At which biaxial strain in the (001) plane does MgO (rock salt) have a volume per atom of 9.175 Å³? We accept a deviation of 0.009 Å³. The calculations use PBEsol in Quantum ESPRESSO. The available settings are -1.5, -1, -0.5 and 0 %. No other values can be used.

At -1 %, the first run gives 9.242 Å³.

So far the result is too high. We use a known fact here: stretching a crystal usually gives it more volume. This points to -1.5 %, which gives 9.180 Å³. This is within the tolerance, so the search ends.